Among 11 crystals of space group Immm that contain indium, one with a mean nearest-neighbour distance of 2.8913 Å is sought. The tolerance is 0.0300 Å. Calculations run one by one with VASP and PBE. The following table lists each candidate with its mean atomic mass.

| candidate | mean atomic mass (u) |
|---|---|
| Al2In | 56.3 |
| Lu2In3N5 | 76.4 |
| AlIn5P6 | 65.6 |
| Lu2InN3 | 84.5 |
| Sc2InN3 | 41.1 |
| In3P2N | 70.1 |
| AlIn5As6 | 87.6 |
| AlIn5Sb6 | 111.0 |
| InSbTe3 | 123.9 |
| YIn2N3 | 60.1 |
| InP | 72.9 |

The choice of candidate follows a rule for crystals of space group Immm that contain indium. In earlier results, a higher mean atomic mass mostly came with a larger mean nearest-neighbour distance.

Candidate one is Lu2InN3. The calculated value is 2.3486 Å. This is below the target. The next candidate should have a higher mean atomic mass. The choice is InSbTe3 (123.9 u), which gives 3.0851 Å. The linear estimate from the last two results is a mean atomic mass of roughly 113.5 u. AlIn5Sb6, with 111.0 u, is the closest of those left, and its result is 3.0760 Å. This is above the target. The next candidate should have a lower mean atomic mass. The choice is AlIn5As6 (87.6 u), which gives 2.8688 Å. This crystal is the one that was looked for.